**Adjustment of biaxial strain in the (001) plane toward a set maximum atomic spin moment for BaSrRu2O6 (P4/mmm)**

The aim was to find the biaxial strain in the (001) plane at which the maximum atomic spin moment of BaSrRu2O6 (P4/mmm) reached 0.788 μB, within 0.006 μB. Calculations with PBEsol in Quantum ESPRESSO were used. Runs were possible only at -1.5, -1, -0.5 and 0 %.

The search started at 0 %, which gave 0.900 μB.

An initial value above the target, obtained at the limit of the range, left settings on only one side to try. Next was -0.5 %: 0.893 μB.

The result moved toward the target but fell short. A run further on, at -1 %, gave 0.858 μB.

Since the last step had not gone far enough, the search continued to -1.5 %, which gave 0.786 μB.

That met the target of 0.788 μB within the tolerance, which closed the search.